### A search of films with (11-20) faces for a given electron affinity

Goal: an electron affinity of 3.4 eV, within 0.1 eV, among 10 films with (11-20) faces. Candidates are run singly with r2SCAN in the unnamed code. Structural relaxation was done separately, with PBE, before these runs.

Earlier calculations provide the following band gaps for the candidates.

| candidate | crystal structure | film | band gap (eV) |
|---|---|---|---|
| CoAgO2(11-20) | P6_3/mmc | 5.8 Å | 0.48 |
| AlGaPN(11-20) | R3m | 3.5 Å | 0.91 |
| MgZn3O4(11-20) | R-3m | 7.6 Å | 0.59 |
| In2CO(11-20) | R3m | 3.7 Å | 0.63 |
| Al4SiC2(11-20) | R-3m | 3.6 Å | 0.96 |
| KBrO3(11-20) | R3m | 18.1 Å | 4.51 |
| ZnCdSe2(11-20) | R3m | 8.4 Å | 1.97 |
| SiSnC2(11-20) | P6_3mc | 8.4 Å | 0.54 |
| LiGaTe2(11-20) | R3m | 15.4 Å | 0.73 |
| MgZn3Se2S2(11-20) | P3m1 | 10.0 Å | 2.69 |

Earlier results for films with (11-20) faces mostly pair a larger band gap with a smaller electron affinity. The next candidate is chosen on that basis. Candidate one, ZnCdSe2(11-20), yields 4.1 eV. MgZn3Se2S2(11-20) follows, chosen for its larger band gap of 2.69 eV. Result: 3.5 eV. That meets the target within the tolerance. This crystal is the one sought, and the search ends here.